The strain along [001] under uniaxial stress at which SnO2 (rutile) attains a given minimum direct gap

The question is at which strain along [001] under uniaxial stress the minimum direct gap of SnO2 (rutile) reaches 1.717 eV, within 0.007 eV. Calculations with r2SCAN in VASP provide the answer. The atomic positions and cell shapes had been optimized beforehand with PBEsol. Calculations are available only at -1, -0.5, 0, +0.5 and +1 %, so the search is confined to these settings.

A first run at +0.5 % produces 1.634 eV. To learn how the value responds, a second run at +1 % follows the first, too low, result. It gives 1.599 eV. Drawing a straight line through the last two points suggests a setting of about −0.69 %. The calculation at −0.5 %, the nearest possible value, gives 1.704 eV. The previous step fell short of the target, so the setting was taken further, to −1 %, where the value is 1.739 eV. The neighbouring settings −1 % and −0.5 % enclose the target of 1.717 eV, yet both results miss it by more than the tolerance. The best available choice is therefore −0.5 %, which gives 1.704 eV. A straight line between the two results meets the target near −0.69 %.

In the table below, the runs described above appear in the sequence in which they were performed.

<table>
<tr><th>strain (%)</th><th>minimum direct gap (eV)</th></tr>
<tr><td>0.5</td><td>1.634</td></tr>
<tr><td>1</td><td>1.599</td></tr>
<tr><td>−0.5</td><td>1.704</td></tr>
<tr><td>−1</td><td>1.739</td></tr>
</table>